A search was made for the biaxial strain in the (100) plane that brought the density of BaCl2 (Pnma) to 3.96 g/cm³, within 0.01 g/cm³, using calculations with PBEsol in CP2K. No settings other than -0.75, 0, +0.75 and +1.5 % could be used for the runs.

At −0.75 %, the initial calculation yielded 4.05 g/cm³. The current value was too high, and because stretching a crystal usually lowers its density, the search turned to the side this implied. At 0 % the result was 4.02 g/cm³.

A linear estimate put the target at approximately +1.50 %. The closest setting that could be used was +1.5 %, where the result was 3.96 g/cm³. The value was within the tolerance, so the search concluded after three runs.